# Screening of crystals of three elements for a target minimum direct gap

Which of 10 crystals of three elements has a minimum direct gap of 1.36 eV, within 0.04 eV? Candidates were calculated one at a time using r2SCAN+D3(BJ)-ATM in the unnamed code. The geometries used were taken from prior relaxations with PBE+D3(BJ).

For all candidates, the mean atomic mass was available beforehand, as listed below.

```
candidate        mean atomic mass (u)
AlB3N4 (Imm2)                      14
HfPt2Se6 (C2/m)                   116
Ga8Se5S3 (P3m1)                    66
HfSnSe4 (P-3m1)                   102
BiSbTe3 (Cm)                      143
GaInSe2 (Pm)                       86
Bi3SbTe6 (Cm)                     151
Al2BiBr (Cm)                       86
ZrSnSe4 (P-3m1)                    88
Sn3Se2S4 (P-1)                     71
```

Previous results for crystals of three elements had shown that a higher mean atomic mass was mostly accompanied by a smaller minimum direct gap, and the next pick was based on this.

The initial candidate, HfSnSe4, yielded a minimum direct gap of 1.27 eV. Too low. The next candidate, ZrSnSe4, had a lower mean atomic mass (88 u) and gave 1.18 eV. With ZrSnSe4, the value moved away from the target even though the mean atomic mass suggested otherwise. The search continued with this in mind. To bring the value up, a lower mean atomic mass was needed. GaInSe2, at 86 u, was calculated and returned 0.91 eV. GaInSe2 did not follow the rule of thumb: its result moved away from the target. The mean atomic mass alone was therefore not decisive, and further candidates were calculated. Since the value fell short of the target, Ga8Se5S3 was chosen for its lower mean atomic mass of 66 u. The result was 1.32 eV. The requirement was met, and no further crystals were examined.